Target: volume per atom of TaCo3 (Cu3Au type) at 12.27 Å³ ± 0.02 Å³. Variable: strain along [111] under uniaxial stress. Method EAM, program LAMMPS. Runs are available only at -3, -1.5, 0, +1.5 and +3 %.

The first calculation, at 0 %, gives 12.33 Å³. Value so far is too high. Since stretching a crystal usually gives it more volume, the next setting is -3 %, which gives 12.19 Å³. Estimate by straight line: -1.3 %. Next run at -1.5 %: 12.26 Å³. This is within the tolerance around the target of 12.27 Å³, so the search ends here after three runs.